The following runs, performed with r2SCAN+rVV10 in the unnamed code, seek the pressure that brings the minimum direct gap of H2C9S2I2N2 (P-1) to 1.30 eV, with a tolerance of 0.02 eV. Calculations are available only at the following settings: 0, 2, 4 and 6 GPa.

The initial setting is 0 GPa, and the corresponding result is 1.57 eV.

At the extreme setting used first, the value was too high. This leaves only the settings on one side to be tried. The run at 4 GPa gives 1.29 eV.

This is close enough to the target of 1.30 eV to satisfy the tolerance. The search therefore ends, having required two runs.